# Identifying a crystal with a prescribed Debye temperature among crystals of space group Cmmm

To find a crystal among 9 crystals of space group Cmmm whose Debye temperature equals 896.6 K within 20.0 K, we calculated the Debye temperature candidate by candidate using MACE-MPA-0 in MACE. The table below gives the known mean atomic mass for every candidate.

\begin{tabular}{lr}
\hline
candidate & mean atomic mass (u) \\
\hline
TiSiO4 & 23.3 \\
NbAl6W & 54.8 \\
TaVCo6 & 73.2 \\
InCo2Ni & 72.8 \\
SiGeO4 & 27.5 \\
Ir3O8 & 64.1 \\
Zr6CN5 & 52.4 \\
TaSeO & 92.0 \\
Mg6ZnCdS8 & 36.3 \\
\hline
\end{tabular}

For crystals of space group Cmmm, a higher mean atomic mass has mostly been found alongside a lower Debye temperature in earlier results, which informed the order in which candidates were examined. The first candidate, Zr6CN5, gives a Debye temperature of 652.6 K. The value falls short of the target, and we therefore selected SiGeO4, whose mean atomic mass of 27.5 u is lower. Its calculation gives 907.3 K. This crystal is therefore the one sought, and the search ended after two runs.